Mg2ZnCd4Se7 (R3m): choice of strain along [0001] under uniaxial stress for a target band gap

This entry looks for the strain along [0001] under uniaxial stress at which Mg2ZnCd4Se7 (R3m) has a band gap of 0.79 eV, within 0.01 eV. The runs use PBEsol in VASP. No setting other than 0, +1, +2 and +3 % is open for a run.

First run: 0.82 eV at +1 %. Too high. A single run cannot show the direction, so 0 % is tried next. It gives 0.85 eV. By a straight line through the last two results, the target lies at about +2.0 %. +2 % is the nearest setting that can be used. It gives 0.78 eV. The search ends here, after three runs. The result is within the tolerance.

Each run from the text above appears in the following table. Rows follow the order of the runs.

| strain (%) | band gap (eV) |
|---|---|
| 1 | 0.82 |
| 0 | 0.85 |
| 2 | 0.78 |